This section concerns the pressure needed for the lattice parameter a of InCuO (C2/c) to reach 6.74 Å, within a tolerance of 0.02 Å. I ran PBEsol calculations in VASP at successive settings. Calculations can be carried out only at the following settings: 0, 2.5, 5 and 10 GPa.

I started the search at 0 GPa, which gave 6.78 Å. It is known that pressure usually shortens the lattice parameters. As my value so far was too high, I moved to 5 GPa, where the calculation gave 6.64 Å. The last two runs, joined by a straight line, point to about 1.4 GPa. At 2.5 GPa, the closest available setting, I obtained 6.74 Å. The result agrees with the target within the tolerance, and the search was complete after three runs.